At which pressure does the density of WSe2 (R3m) reach 9.721 g/cm³, within 0.020 g/cm³? Calculations with PBE+D3(BJ) in GPAW answer this. Calculations are available only at the following settings: 0, 1, 2 and 3 GPa.

The search begins at 2 GPa, where the result is 9.883 g/cm³.
The value so far is too high. Since pressure raises the density, the next setting should lie on the side this indicates, so we try 0 GPa. It gives 9.547 g/cm³.
Taking the last two runs and joining them with a straight line, we expect the target at roughly 1.0 GPa. The closest available setting, 1 GPa, gives 9.728 g/cm³.
The search therefore ends after three runs, since the result is within the tolerance.